The goal is a longitudinal speed of sound of 6.36 km/s, with a tolerance of 0.10 km/s. We go through 13 crystals that contain cadmium one at a time and calculate the longitudinal speed of sound with MACE-MPA-0 in MACE. The table below lists the known mean atomic mass for every candidate.

```
candidate,structure,mean atomic mass (u)
MgZn2CdTe4,Cm,97
ZnCdSb2O7,Imma,48
MgTi4CdO8,F-43m,33
ZnCd2HgS4,Pm,77
Li2CdSi2Sn,R3m,50
Ca2Mg2CdO5,Immm,32
CdAl2O4,R3m,33
Mg2Zn5CdO8,Cm,38
MgCd2SeS2,P3m1,65
Mg2Cd2SeS3,Amm2,56
Zn2Cd2TeS3,P3m1,72
Mg3CdO4,P-4m2,31
CdSnO3,C2/m,56
```

The choice follows a trend in earlier results for crystals that contain cadmium: where the mean atomic mass is higher, the longitudinal speed of sound is mostly lower.

We start with Ca2Mg2CdO5, which gives 7.22 km/s.

Since the value is too high, the next choice is ZnCdSb2O7, with a higher mean atomic mass of 48 u. The calculation returns 6.29 km/s.

That identifies the crystal in question, which ends the search after two runs.